Candidates are taken from 10 crystals that contain tin and calculated one by one with VASP 6.6.1 at the PBE level, until one has a band gap within 0.100 eV of 3.374 eV.

Earlier calculations give the following formation energy for each candidate.

| candidate | structure | formation energy (eV/atom) |
|---|---|---|
| Zr2TiSnO8 | I-4m2 | -2.742 |
| SrLiLaSn3O9 | P3m1 | -2.070 |
| CuAgSnBi | P3m1 | 0.048 |
| Sn3S2 | P2_1/m | -0.184 |
| HfSi2SnO8 | C2 | -2.561 |
| Si2Ge3Sn2C | R3m | 0.284 |
| Ba2SrZr2SnO9 | P3m1 | -2.934 |
| ScVSn2O6 | P4/mmm | -1.963 |
| Ti2V2Si3Sn | Pm | -0.353 |
| Zn5SnS6 | P3m1 | -0.676 |

Among crystals that contain tin, a higher formation energy has mostly gone with a smaller band gap in earlier results, and the search uses this.

First calculated: Sn3S2, with a band gap of 0.000 eV. Since the value is below the target, Zr2TiSnO8 is chosen for its lower formation energy (-2.742 eV/atom). Result: 3.340 eV. The crystal sought has been found, after two runs.